# Search over share of Hg replaced by Pb for a chosen lattice parameter a of HgS (zinc blende)

This entry records a search over share of Hg replaced by Pb for HgS (zinc blende). The target is a lattice parameter a of 6.3174 Å, within 0.0300 Å, and each run is an MS-B86bl calculation in VASP. The available runs cover 0, 25, 50, 75 and 100 % and nothing in between.

Starting at 0 %, I obtain 5.9698 Å.

My first run used a setting at one end of the available range, and the value came out too low. That left only the settings on one side. I ran 25 % next, and it gave 6.1347 Å.

A straight line through the last two runs reaches the target at about 53 %. The nearest setting available is 50 %, which gives 6.3048 Å.

This result meets the target within the tolerance, and three runs were enough.

The table below gives every run, in the order in which I ran them.

| share replaced (%) | a (Å) |
|---|---|
| 0 | 5.9698 |
| 25 | 6.1347 |
| 50 | 6.3048 |